Searching point defects in crystals that contain platinum for a target change in volume per atom

We look for a change in volume per atom of -3.9 %, within 0.3 %, among 14 point defects in crystals that contain platinum. Each candidate is calculated in turn with r2SCAN+D3(BJ) in VASP. The table below collects the distance to the site's neighbours for every candidate, as found in earlier calculations.

```
candidate    crystal structure                      defect  mean distance to neighbours (Å)
ZrPtTeSe3                 P3m1   S-doped, cell of 24 atoms                           2.4033
PtSnSe2S2                 P3m1  Al-doped, cell of 24 atoms                           2.5114
Pt4Te3Se3S2               P3m1                    16.7% Cl                           2.6556
Pt4Se5S3                  P3m1   I-doped, cell of 36 atoms                           2.7708
TiPtTe2Se2               P-3m1  Rh-doped, cell of 24 atoms                           2.6213
Pt2Se3S                     Pm                    12.5% Sb                           2.6544
PtTe                      R-3m  Br-doped, cell of 28 atoms                           2.6394
TiPtS4                   P-3m1  Cl-doped, cell of 24 atoms                           2.5528
Pt3TeSe4S                   Cm  Br-doped, cell of 27 atoms                           2.7052
PtSe2                CdI2 type                     8.33% P                           2.3832
Pt2TeSe3                  P3m1                      3.7% I                           2.7252
PtSnS4                   P-3m1   I-doped, cell of 24 atoms                           2.7327
PtS2                 CdI2 type                     11.1% V                           2.3985
Pt4Te3Se5                 P3m1                    6.67% Bi                           2.7370
```

The choice is guided by a trend seen earlier for point defects in crystals that contain platinum. Those with a larger distance to the site's neighbours mostly show a larger change in volume per atom.

The search begins with PtS2 with 11.1% V, whose change in volume per atom is -0.5 %.

Above the target. Next is PtSe2 with 8.33% P, with a distance to the site's neighbours of 2.3832 Å, which is smaller. The calculation gives -3.9 %.

This crystal is the one that was looked for, so the search stops here.